Which of 11 crystals that contain zirconium has a formation energy of -1.08 eV/atom, within 0.10 eV/atom? The formation energy is calculated with MACE-MPA-0 in MACE 0.3.16, one candidate at a time.

The following table collects the mean nearest-neighbour distance of the candidates from earlier calculations.

| candidate | structure | mean nearest-neighbour distance (Å) |
|---|---|---|
| Zr3VN4 | Cmmm | 2.233 |
| ZrW2MoN2 | Amm2 | 2.087 |
| Zr2Hf3TiN6 | Cm | 2.223 |
| KLaZr2O6 | I-42m | 2.223 |
| Zr2HfTaO8 | I-42m | 2.035 |
| ZrTiN2 | R-3m | 2.188 |
| Zr3HfO8 | P-42m | 2.074 |
| Zr2HfTiSe8 | P-42m | 2.601 |
| Zr3CN2 | C2/m | 2.303 |
| BaCaZrNbO6 | Cm | 2.158 |
| ZrHfO4 | Pmmn | 2.074 |

Within crystals that contain zirconium, the formation energy has mostly been higher where the mean nearest-neighbour distance is larger, according to earlier results. This rule, limited to crystals that contain zirconium, steers the choice of candidates.

We begin with Zr2HfTaO8. Its formation energy comes out as -3.36 eV/atom. The value is too low. A larger mean nearest-neighbour distance should help, so Zr3CN2 (2.303 Å) is next. Its result is -1.51 eV/atom. The result falls short, and the next choice is Zr2HfTiSe8, whose mean nearest-neighbour distance of 2.601 Å is larger. It yields -1.02 eV/atom. The search ends with this crystal, after three runs.